### Searching crystals that contain oxygen for a target longitudinal speed of sound

Goal: a longitudinal speed of sound of 4.1 km/s, within 0.2 km/s, among 11 crystals that contain oxygen. Candidates are calculated singly with PBE in VASP. Table: volume per atom for each candidate, taken from earlier calculations.

```
candidate           volume per atom (Å³)
Ba2TiNbO6 (P4/mmm)                 13.63
NaLiV2O4 (P-3m1)                    9.01
ZnAl4CdO8 (F-43m)                  10.35
Cs2SnH6O6 (R-3)                    13.61
HfSiGe2O8 (P2)                      9.76
BaCNClO (P2_1/m)                   19.98
LiMnAsO4 (I-4)                     14.08
Ca2SiCO6 (R32)                     13.58
Sr4As2O (I4/mmm)                   28.03
CsLiWO4 (F-43m)                    22.43
CuSbSO (R3m)                       17.72
```

Earlier results for crystals that contain oxygen show that those with a larger volume per atom mostly have a lower longitudinal speed of sound. This guides the choice of the next candidate.

For the first candidate, Ba2TiNbO6, the result is 6.9 km/s.

Too high, so we move to a larger volume per atom. For CsLiWO4, with 22.43 Å³, the result is 3.5 km/s.

Linear estimate for the volume per atom: about 20.88 Å³. The nearest remaining candidate, BaCNClO at 19.98 Å³, gives 3.7 km/s.

A straight line through the last two results puts the target at a volume per atom of about 15.08 Å³. Of the remaining candidates, LiMnAsO4 comes nearest, at 14.08 Å³, and gives 4.7 km/s.

Joining the last two results by a straight line gives a volume per atom of about 17.62 Å³. Among those left, CuSbSO, at 17.72 Å³, is nearest. Its result is 4.2 km/s.

Its value matches the target of 4.1 km/s within the tolerance, so this is the crystal we were looking for.